Which of 10 crystals with the rock-salt structure comes to a Fermi velocity of 9.400 ×10⁵ m/s, within 0.400 ×10⁵ m/s? Calculations with vdW-DF-C09 in SIESTA, made one candidate at a time, answer this. The search draws on the known mean atomic mass of each candidate, given in this table.

| candidate | mean atomic mass (u) |
|---|---|
| GaSe | 74 |
| ScS | 39 |
| SnP | 75 |
| SnSb | 120 |
| TiSi | 38 |
| ScSe | 62 |
| InTe | 121 |
| SnAs | 97 |
| CdSe | 96 |
| SiC | 20 |

For crystals with the rock-salt structure, earlier results indicate that the Fermi velocity is mostly higher where the mean atomic mass is higher. I chose the candidates accordingly.

A first calculation for SiC gave 5.415 ×10⁵ m/s.

As the result was below the target, the next candidate needed a higher mean atomic mass. ScSe, with 62 u, gave 6.619 ×10⁵ m/s.

The value was too low. SnP has a higher mean atomic mass (75 u) and gave 14.314 ×10⁵ m/s.

I estimated the required mean atomic mass at about 67 u with a straight line through the last two points. GaSe, at 74 u, was the closest match left and gave 9.409 ×10⁵ m/s.

With this result inside the tolerance, this crystal is the one sought, found after four runs.